Tuning the mean nearest-neighbour distance of SrCa3Si8 (C222) by strain along [010] under uniaxial stress

Calculations with PET-OMat-S in UPET serve to establish the strain along [010] under uniaxial stress at which SrCa3Si8 (C222) attains a mean nearest-neighbour distance of 2.5425 Å, within 0.0020 Å. The available runs are restricted to the settings -3.6, -2.4, -1.2 and 0 %.

Starting at -3.6 %, the calculation returns 2.5345 Å.

As the current value is too low and stretching a crystal usually moves its atoms apart, the search moves to -2.4 %. The result there is 2.5468 Å.

No setting meets the tolerance. The target of 2.5425 Å lies between the results for the neighbouring settings -3.6 % and -2.4 %, but neither is close enough. The nearer of the two is -2.4 %, with 2.5468 Å. Linear interpolation between the two results reaches the target at about -2.8 %.